Target: a uniaxial stress of −12.13 GPa ± 1.00 GPa for TiTaCo9W (P3m1). Runs with r2SCAN in VASP 6.6.1 vary the strain along [0001] under uniaxial stress until the target is met. Runs are possible only at -2.4, -1.2, +1.2 and +2.4 %.

A run at +2.4 % opens the search with 10.64 GPa.

With the value too high, the search turns to −1.2 %, because more stretching needs more tensile stress. The run gives −5.84 GPa.

A straight line through the last two runs reaches the target near −2.6 %. The nearest available setting is −2.4 %, which gives −11.97 GPa.

The value falls within the tolerance. No further run is needed.